To find the pressure at which ZnS (wurtzite) had an elastic constant C12 of 66 GPa, within 2 GPa, a series of PBEsol calculations was run in VASP. The calculations were restricted to the settings 0, 2.5, 5 and 7.5 GPa, and no other values were accessible.

The first run, at 0 GPa, gave 60 GPa. Since the first run was at the limit of the range and gave too low a value, every remaining candidate lay on one side of it. The following run used 5 GPa and returned 82 GPa. A linear estimate from the last two runs put the target at about 1.4 GPa, so the next run was made at the nearest available setting, 2.5 GPa. It gave 71 GPa. For 0 GPa and 2.5 GPa, two neighbouring settings, the results enclosed the target of 66 GPa without either coming within the tolerance. I therefore recorded 2.5 GPa as the closest, with 71 GPa. Along a straight line between the two results, the target was reached at about 1.4 GPa.